We now ask which of 9 crystals that contain magnesium has a volume per atom of 33.73 Å³, within 0.80 Å³. The volume per atom is calculated with r2SCAN in VASP 6.6.1, one candidate at a time.

The following table shows the mean atomic mass for all candidates, taken as known.

\begin{tabular}{lr}
\hline
candidate & mean atomic mass (u) \\
\hline
KLaMgWO6 (F-43m) & 48.21 \\
Mg2Pd (antifluorite) & 51.68 \\
Li3MgIn4 (P-4m2) & 63.05 \\
MgVS2 (C2/m) & 34.84 \\
Mg2Zn5O7 (R3m) & 34.82 \\
BaMg2Bi2 (P-3m1) & 120.78 \\
Mg3ZnCd4Te5Se3 (Pm) & 91.43 \\
Mg4Zn2CoNiF16 (P-1) & 27.07 \\
Mg3Hg2O5 (Immm) & 55.41 \\
\hline
\end{tabular}

For crystals that contain magnesium, earlier results suggest a simple trend: the mean atomic mass and the volume per atom tend to rise together, so a higher mean atomic mass mostly means a larger volume per atom. We let this trend guide the search. The first candidate is Mg3ZnCd4Te5Se3, and its volume per atom comes out as 31.12 Å³. Since the value is too low, the next candidate should have a higher mean atomic mass. We take BaMg2Bi2, with 120.78 u, which gives 34.17 Å³. With 34.17 Å³, BaMg2Bi2 meets the target of 33.73 Å³. In total, two runs were needed.